What biaxial strain in the (001) plane gives AlH3O3 (P2_12_12_1) the band gap we are after

The question was at which biaxial strain in the (001) plane the band gap of AlH3O3 (P2_12_12_1) reaches 5.84 eV, to within 0.03 eV. I've tried to answer it with PBE calculations in VASP. Bear in mind that the only settings available for runs are -2, -1, 0, +1 and +2 %.

I started at 0 %, which gave 5.73 eV.

That is below the target. To see which way the value moves, a second run was needed, and at -1 % it gave 5.85 eV.

That falls within the tolerance, so no further runs were needed.

Exactly 5.84 eV would, by interpolation between the runs, correspond to about -0.92 %.